### A crystal with a prescribed mean nearest-neighbour distance from among crystals that contain beryllium

Which of 8 crystals that contain beryllium reaches a mean nearest-neighbour distance of 2.2729 Å, within 0.0300 Å? To answer this, I computed the mean nearest-neighbour distance of one candidate at a time with r2SCAN0 in VASP. The following table lists the mean atomic mass, already known for every candidate.

```
candidate,mean atomic mass (u)
HfBeAg2S4 (I-42m),66
BeO (zinc blende),13
MgZn2BeTe4 (P3m1),84
BeS (zinc blende),21
MgBeCd2Te4 (P3m1),96
MgBeHg2Te4 (P3m1),118
BeO (rock salt),13
BeAg2SnS4 (I-42m),59
```

The choice of candidates was guided by earlier results for crystals that contain beryllium, in which a higher mean atomic mass was mostly accompanied by a larger mean nearest-neighbour distance.

My first calculation was for MgZn2BeTe4, giving 2.5871 Å. Since the result is above the target, the next candidate was BeAg2SnS4, with a lower mean atomic mass of 59 u. This gave 2.2734 Å. This agrees with 2.2729 Å within the tolerance, so no further candidates needed to be examined.